Selecting from crystals that contain cadmium by effective hole mass

We searched 10 crystals that contain cadmium for an effective hole mass of 0.285 mₑ within 0.050 mₑ, calculating one candidate at a time with GLLB-SC in GPAW. Prior to these runs, each structure was relaxed with rev-vdW-DF2.

The table lists the band gap of each candidate, taken from earlier calculations.

```
candidate  structure  band gap (eV)
CdSnF4          R-3m           3.59
CdPbTe2       Pmn2_1           1.18
CdGeO2          Pnma           2.91
CdGe2I6        P-3m1           2.82
CdGeSn2O4         Cm           1.89
CdSnO2        P4/nmm           1.65
CdPbSe2       Pmn2_1           0.30
CdSnI2Br2       C2/m           2.65
CdSnO2          Aem2           1.42
CdSnBr4         C2/m           3.51
```

Among crystals that contain cadmium, a larger band gap has mostly gone with a larger effective hole mass in earlier results. The choice follows this.

The first candidate is CdSnI2Br2, with an effective hole mass of 1.038 mₑ.

Too high. Next is CdSnO2 (P4/nmm), with the smaller band gap of 1.65 eV, giving 0.758 mₑ.

Above the target, hence CdPbTe2 next, whose band gap of 1.18 eV is smaller. Result: 0.314 mₑ.

That is within tolerance. This crystal is the one looked for, and the search ends.